Task: find the share of B replaced by Al at which the mean nearest-neighbour distance of BN (single layer) reaches 1.454 Å, within 0.020 Å. Calculations with SevenNet-l3i5 in SevenNet 0.13.0. Runs are available only at 0, 33.3, 66.7 and 100 %.

Initial setting 100 %, result 1.818 Å.

Result of the first run is above the target. That run already sat at the limit of the range, so the search can only move one way. 33.3 % gives 1.523 Å.

The last step helped but did not reach the target, so 0 % is next. It gives 1.449 Å.

This is within the tolerance around the target of 1.454 Å, so the search ends here after three runs.